Which of 8 crystals that contain fluorine has a volume per atom of 15.28 Å³, within 0.09 Å³? We calculate the volume per atom for one candidate at a time, with PBE+U in VASP.

Each candidate's mean atomic mass is known beforehand:

| candidate | structure | mean atomic mass (u) |
|---|---|---|
| Ba3Fe2O5F2 | I4/mmm | 53 |
| CsK2Mn3F9 | P6_3/mmc | 36 |
| VSO3F | P2_1/c | 25 |
| Li3Fe2F7 | C2/c | 22 |
| HfTlFeF7 | Cmcm | 57 |
| InNiCu2F7 | Imma | 39 |
| LiHf2CoF11 | C2/m | 42 |
| Mn2FeF10 | Pc | 27 |

Earlier results for crystals that contain fluorine show that those with a higher mean atomic mass mostly have a larger volume per atom. This guides the choice.

1. Run 1, LiHf2CoF11: 13.73 Å³.
2. Too low. We move to a higher mean atomic mass and take Ba3Fe2O5F2 (53 u), which gives 15.32 Å³.

With the target, 15.28 Å³, met, this is the crystal sought. The search ends after two runs.